Search over biaxial strain in the (001) plane for a chosen strain normal to the plane of Fe2Si5 (P4/mmm)

The question is which biaxial strain in the (001) plane brings the strain normal to the plane of Fe2Si5 (P4/mmm) to 0.655 %, within 0.100 %. Each run uses PBE in Quantum ESPRESSO 7.5. Only the settings -3, -1.5, +1.5 and +3 % are available for runs.

The search starts at +3 % and gets -1.174 %.

The current value is too low. As a crystal that is stretched in a plane usually gets thinner across it, the search steps to +1.5 % and obtains -0.575 %.

The last two runs, joined by a straight line, point to about -1.6 %. -1.5 % is the closest available and gives 0.636 %.

This is within tolerance of the target, 0.655 %, and the search ends after three runs.